### Finding the biaxial strain in the (001) plane that gives TaWN2 (Imm2) its wanted volume per atom

At which biaxial strain in the (001) plane does the volume per atom of TaWN2 (Imm2) reach 10.57 Å³, within 0.01 Å³? Calculations with PET-MAD-S 1.6 in UPET 0.3.1 answer this. Only the settings 0, +0.5, +1 and +1.5 % are available for a run, and the search stays within them.

At 0 %, the first calculation yields 10.44 Å³. The current result is too low. Since stretching a crystal usually gives it more volume, the next run moves to +1 %, which gives 10.57 Å³. This lies within the tolerance, so the search stops after two runs.